### A target band gap among crystals of space group I-4

We now seek, among 11 crystals of space group I-4, a crystal with a band gap of 4.10 eV, allowing 0.10 eV. The band gap is obtained with HSE06 in VASP for one candidate after another. All crystal structures were first relaxed with a different method, namely r2SCAN, and then used in these calculations.

For every candidate the mean atomic mass is already known, and the table below lists it.

```
candidate	mean atomic mass (u)
ZrCuAgHgS4	74
KLaZrTiO6	41
Zn4BeSe5	67
In2CuAgTe4	114
Zn2SiGeAs4	66
Al2CuAuTe4	103
AlTlAg2S4	72
Li2CuPS4	30
Zn2SiGeP4	44
Al4GaAs5	55
CuAgHgSnSe4	101
```

Among crystals of space group I-4, a higher mean atomic mass has mostly gone together with a smaller band gap in earlier results, and the search makes use of this.

The first candidate is AlTlAg2S4, whose band gap comes out as 1.57 eV. Since the value is too low, the next candidate is KLaZrTiO6, with a lower mean atomic mass of 41 u. Its result is 4.13 eV. Since the result is within the tolerance, the search has found its crystal.